Pressure required for a target volume per atom in AgInTe2 (I-42d)

The pressure that brings the volume per atom of AgInTe2 (I-42d) to 32.773 Å³ ± 0.080 Å³ is sought, using rMS-RPBEl in VASP 6.6.1. Runs are possible only at 0, 0.5, 1, 1.5 and 2 GPa.

The first run, at 0 GPa, gives 34.318 Å³. Pressure lowers the volume per atom. As the value is too high, 1 GPa is the next setting to try. It gives 33.475 Å³. The last two runs, joined by a straight line, meet the target at roughly 1.83 GPa. The next run is at 2 GPa: 32.742 Å³. This is close enough to 32.773 Å³. The search is complete.

The table below lists all runs described above, in the order in which they were made.

| pressure (GPa) | volume per atom (Å³) |
|---|---|
| 0 | 34.318 |
| 1 | 33.475 |
| 2 | 32.742 |